At what biaxial strain in the (001) plane does the volume per atom of SrS (rock salt) reach 28.749 Å³, within 0.080 Å³? Calculations with PET-MAD-S 1.6 in UPET were used to find out. Calculations are available only at the following settings: 0, +1.2, +2.4 and +3.6 %.

A first calculation at 0 % yields 27.654 Å³. The value so far is too low. Since stretching a crystal usually gives it more volume, the next setting to try is +2.4 %, which gives 28.762 Å³. This is within the tolerance of the target, so the search stops here after two runs.